## Crystals of space group C2/m: which one has the wanted transverse speed of sound

We look for a transverse speed of sound of 4.81 km/s, within 0.10 km/s, among 9 crystals of space group C2/m. One crystal is calculated at a time. The method is SevenNet-0, and the program is SevenNet.

Each candidate has a known mean atomic mass. These values are listed here.

```
candidate  mean atomic mass (u)
Sn6Te5Se                  119.1
Fe3Ni4                     57.5
Sc3Al2N5                   25.9
Cd2Pb3Se5                 124.1
Mg5Cd2O7                   32.7
YSc2Al2N5                  30.3
Ni4Pd                      68.2
LuNiAg2O4                  64.2
Ca2HfRuO6                  45.6
```

For crystals of space group C2/m, earlier data link mean atomic mass and transverse speed of sound in opposite directions. A higher mean atomic mass mostly comes with a lower transverse speed of sound. The search follows this link.

The first candidate is Ca2HfRuO6. Its transverse speed of sound comes out as 3.21 km/s.

The value is too low. The next crystal, Sc3Al2N5, has a lower mean atomic mass of 25.9 u. The result is 5.60 km/s.

A linear estimate from the last two results points to a mean atomic mass near 32.4 u. The closest remaining candidate is Mg5Cd2O7 (32.7 u). Its result is 3.63 km/s.

The last two results, joined by a straight line, suggest a mean atomic mass of about 28.6 u. YSc2Al2N5 is nearest among those left, at 30.3 u. It gives 4.79 km/s.

This crystal reaches 4.81 km/s within the tolerance. The search stops here.